**K2CuBiBr6 (Fm-3m): pressure required for a target lattice parameter a**

Calculations with PBE in GPAW 26.7.0 serve to find the pressure at which the lattice parameter a of K2CuBiBr6 (Fm-3m) equals 10.9337 Å within 0.0200 Å. No settings other than 0, 1, 2 and 4 GPa were accessible to the calculations.

The first run, at 0 GPa, gives 11.0554 Å.

The value so far is too high. Since pressure usually shortens the lattice parameters, the next setting is 1 GPa, which gives 10.9225 Å.

This is close enough to the target, and two runs suffice.

An interpolation between the runs places exactly 10.9337 Å at about 0.92 GPa.